On the biaxial strain in its plane needed for a given band gap in Bi2S3 (single layer)

At which biaxial strain in its plane does the band gap of Bi2S3 (single layer) reach 0.915 eV, within 0.020 eV? Calculations with PBEsol in VASP answer this. Runs could be performed at 0, +1.2, +2.4 and +3.6 % and at no other settings.

The first run, at 0 %, gives 1.033 eV. With the first run placed at the extreme end of the range and its result too high, the search could only move in one direction. +1.2 % was therefore tried next, giving 0.918 eV. That result is within the tolerance, and no further runs were needed.